This search targets a volume per atom of 14.311 Å³, within 0.100 Å³, among 10 crystals of space group P3m1. Each candidate is calculated separately with PBEsol in VASP 6.6.1.

Each candidate's mean atomic mass, known in advance, is given in the table.

```
candidate,mean atomic mass (u)
FeNiPBr,56.35
Ag9Au5,139.69
Co5Pd3SiGe3,71.66
AlMoN2,37.74
Al3CoRh4,68.94
NbMoN,67.62
CuAgPt,122.17
HfSi5C6,32.58
CoNiOsSi6,52.93
ZnCdCuO3,48.22
```

For crystals of space group P3m1, a larger volume per atom has mostly been found together with a higher mean atomic mass, and the selection relies on this.

The first candidate is Ag9Au5, with a volume per atom of 16.754 Å³. Too high: the next candidate needs a lower mean atomic mass. Co5Pd3SiGe3, at 71.66 u, yields 12.441 Å³. The result falls short of the target. We turn to CuAgPt, whose mean atomic mass is higher at 122.17 u, and obtain 14.359 Å³. This is the crystal sought, and the search ends after three runs.